Calculations with PBEsol in GPAW were used to find at which biaxial strain in the (10-10) plane the volume per atom of Mg2Ge2N3Cl3 (R3) came to 15.99 Å³, within 0.04 Å³. Only the settings 0, +1.2, +2.4 and +3.6 % were open to calculation.

A first calculation at 0 % yielded 15.13 Å³. The value so far was too low. Since stretching a crystal usually gives it more volume, the next run used +2.4 %, which gave 15.69 Å³. The straight line through the two most recent results crossed the target near +3.7 %. At +3.6 %, the nearest available setting, the result was 15.98 Å³. At +3.6 % the value of 15.98 Å³ met the target, and the search ended after three runs.